# Which of the films with (100) faces that contain sulfur has the wanted ionisation energy

We look for an ionisation energy of 6.183 eV, within 0.060 eV, among 12 films with (100) faces that contain sulfur. The candidates are calculated one after the other with r2SCAN, run in GPAW. We start from values found in earlier calculations. The following table gives the band gap for each candidate.

| candidate | crystal structure | film | band gap (eV) |
|---|---|---|---|
| Pb4Te3S(100) | C2/m | 21.8 Å | 1.02 |
| Cd3Se2S(100) | Imm2 | 6.5 Å | 1.94 |
| CdHg4S5(100) | Imm2 | 8.3 Å | 1.20 |
| SnPbTeS(100) | Pmmn | 4.4 Å | 1.01 |
| SrAgSF(100) | P4/nmm | 4.0 Å | 1.57 |
| CdBiS2Br(100) | C2/m | 6.6 Å | 1.13 |
| Ga2SeS(100) | Pmn2_1 | 9.3 Å | 1.43 |
| Zn3TeSeS(100) | Imm2 | 6.1 Å | 1.97 |
| Zn2CdSeS2(100) | I-4m2 | 7.9 Å | 2.27 |
| ZrSO(100) | P4/nmm | 3.6 Å | 2.39 |
| Pb5SeS4(100) | C2/m | 12.3 Å | 1.23 |
| CdPb2S3(100) | Immm | 4.0 Å | 2.22 |

Earlier results for films with (100) faces that contain sulfur show that those with a larger band gap mostly have a higher ionisation energy. We use this to guide the choice.

Our first calculation is for Pb5SeS4(100). The ionisation energy is 4.977 eV. That is too low, so next we pick a crystal with a larger band gap: CdPb2S3(100), at 2.22 eV. It gives 5.087 eV. The value is below the target. We therefore choose ZrSO(100), which has a larger band gap of 2.39 eV, and obtain 6.700 eV. Following the straight line through the last two results leads to a band gap near 2.34 eV. The best match left is Zn2CdSeS2(100), at 2.27 eV. Its value is 6.085 eV. The search ends here without a match. Judging by the results so far and the rule that guided the search, the wanted crystal should have a band gap between 2.27 eV and 2.39 eV. None of the untried candidates falls in that range. The closest result came from Zn2CdSeS2(100), at 6.085 eV.